I look for an effective electron mass of 0.27 mₑ, within 0.02 mₑ, among 11 crystals that contain selenium. Each candidate is calculated separately with PBE+D3(BJ) in GPAW 26.7.0. I start from the minimum direct gaps calculated earlier for each candidate.

```
candidate   structure  minimum direct gap (eV)
Ga2CdSe4          I-4                      1.4
In4Se3S        Pmn2_1                      0.5
Ga6Se5S            Cm                      0.9
Sb2SeSI2       Pmn2_1                      1.5
In4TeSe2S          Pm                      0.4
GaSe         P6_3/mmc                      0.8
YBiSe2S           R3m                      1.2
ZrHf2Se2S4       P3m1                      1.2
ZrSnSe2S2       P-3m1                      0.8
MoSeS          P6_3mc                      1.6
GaIn3Se3S          Pm                      0.4
```

Earlier results for crystals that contain selenium show that those with a larger minimum direct gap mostly have a larger effective electron mass. I use this to choose candidates. I begin with GaSe and get an effective electron mass of 0.11 mₑ. Too low a result was obtained, and the next candidate, YBiSe2S, was picked for its larger minimum direct gap of 1.2 eV. Its result is 0.27 mₑ. This is the crystal I was looking for.